**Control of the Poisson's ratio of ScSe (rock salt) by the share of Se replaced by N**

To find where the Poisson's ratio of ScSe (rock salt) equals 0.25 within 0.01, we vary the share of Se replaced by N and calculate each setting with PET-OMAD-S in UPET. We compute this quantity only at 0, 25, 75 and 100 %.

We start at 75 % and obtain 0.21. This is too low, and a single run does not show which way to go, so we add a second run at 0 %, which gives 0.31.

A straight line through the last two runs reaches the target at about 45 %. The nearest available setting, 25 %, gives 0.26. We reach the target at 25 %, where the calculation gives 0.26.